Biaxial strain in the (110) plane needed to reach a target density in ReWO6 (P4/mmm)

Using PBE in VASP 6.6.1, we determine at which biaxial strain in the (110) plane the density of ReWO6 (P4/mmm) comes to 7.23 g/cm³, within 0.03 g/cm³. The data set covers the settings -3, -1.5, 0, +1.5 and +3 % and no others.

Run one is made at -1.5 %. It gives 7.10 g/cm³. The value so far is too low. Since stretching a crystal usually lowers its density, the next setting to try is -3 %, which gives 7.24 g/cm³. This meets the target within the tolerance, and the search stops after two runs. If one interpolates between the calculated points, 7.23 g/cm³ itself would be reached near -2.89 %.